The search covers 11 films that contain antimony. For each candidate, VASP 6.6.1 calculates the ionisation energy with PBE. The target is 5.6 eV, with a tolerance of 0.1 eV. Each candidate has a band gap from earlier calculations. These values are collected in the following table.

| candidate | crystal structure | film | band gap (eV) |
|---|---|---|---|
| CuSbSe2(010) | Pnma | 8.1 Å | 0.38 |
| Na2BiSbO4(100) | C2 | 8.8 Å | 1.81 |
| Ga3Sb2P(010) | Imm2 | 19.0 Å | 0.22 |
| Ga3B2SbAs4(11-20) | R3m | 3.9 Å | 1.29 |
| GaIn3Sb4(010) | Cm | 6.9 Å | 0.26 |
| Al2Ga3Sb3As2(11-20) | R3m | 6.4 Å | 0.20 |
| Al3GaSb2P2(11-20) | R3m | 8.3 Å | 0.94 |
| Ga2InSb2As(11-20) | P3m1 | 6.6 Å | 0.35 |
| AlInSbAs(110) | P222_1 | 4.4 Å | 1.28 |
| Ga5SbAs4(010) | Cm | 4.1 Å | 1.33 |
| B2SbAs(11-20) | P3m1 | 7.1 Å | 0.75 |

The choice of candidates is guided by earlier results for films that contain antimony. In these, the ionisation energy is mostly higher when the band gap is larger. Candidate one is Ga5SbAs4(010). It yields 5.1 eV. Since the value is too low, the next crystal needs a larger band gap. Na2BiSbO4(100) has a band gap of 1.81 eV. Its calculated value is 5.6 eV. Its result matches the target of 5.6 eV within the tolerance. This crystal is the one sought.